**Locating the pressure that yields a desired volume per atom for GdYN2 (P-6m2)**

The aim is a volume per atom of 15.622 Å³ (tolerance 0.080 Å³) for GdYN2 (P-6m2), to be reached by varying the pressure. Calculations use PBEsol in VASP. Runs can be carried out only at 0, 5, 10 and 15 GPa, with no intermediate settings.

Starting from 0 GPa, the calculation gives 17.121 Å³. The value obtained so far is too high. It is known that pressure lowers the volume per atom, so the search moves to 5 GPa and obtains 16.536 Å³. From a straight line through the last two runs, the target lies near 12.8 GPa. Running at the nearest setting, 15 GPa, yields 15.605 Å³. The search is complete after three runs, since this value matches the target within the tolerance.

The table below summarizes every run in chronological order.

\begin{tabular}{lr}
\hline
pressure (GPa) & volume per atom (Å³) \\
\hline
0 & 17.121 \\
5 & 16.536 \\
15 & 15.605 \\
\hline
\end{tabular}